Target density for HfSiC2 (P6_3mc) through adjustment of the biaxial strain in the (10-10) plane

The question here is at which biaxial strain in the (10-10) plane the density of HfSiC2 (P6_3mc) reaches 7.333 g/cm³, within 0.007 g/cm³. We answer it with PBEsol calculations in VASP. We can run the calculation at 0, +0.5, +1 and +1.5 %, and at no other setting.

Our starting point is 0 %, which gives 7.375 g/cm³. The result so far is too high, and stretching a crystal usually lowers its density. On that basis the search continues with +0.5 %, which returns 7.330 g/cm³. With this result inside the tolerance, the search is complete. It took two runs in total.